**Selecting a crystal by maximum atomic spin moment among crystals of space group P6_3mc**

Among 11 crystals of space group P6_3mc, a crystal with a maximum atomic spin moment of 4.50 μB, within 0.10 μB, is sought. Each maximum atomic spin moment comes from a PBE+U calculation in VASP 6.6.1, done one candidate after another. Earlier calculations give the volume per atom for each candidate, as listed below.

| candidate | volume per atom (Å³) |
|---|---|
| K6MnO4 | 19.89 |
| Ni3Cu2SnO8 | 10.88 |
| Ba3Cr2SnO9 | 13.82 |
| Na3Tl3CoO4 | 17.61 |
| KFeTe2O6 | 16.66 |
| Ni6GeO8 | 16.01 |
| NiHg3O4 | 16.53 |
| Na2TaMn3O8 | 11.94 |
| Na3Li3NiO4 | 11.91 |
| NaMg4VO7 | 12.18 |
| K3Na3MnO4 | 16.84 |

For crystals of space group P6_3mc, earlier results indicate that the maximum atomic spin moment is mostly larger where the volume per atom is larger, which informs the choice of candidate. Ni3Cu2SnO8 is the first candidate. Its maximum atomic spin moment is 1.62 μB. KFeTe2O6 follows, as its volume per atom of 16.66 Å³ is larger and the last result was too low. The result is 4.32 μB. A straight line through the last two results puts the target at a volume per atom of about 17.05 Å³. Of those left, K3Na3MnO4 comes nearest (16.84 Å³), and it gives 4.49 μB. This matches the target of 4.50 μB within the tolerance, and after three runs the crystal sought has been found.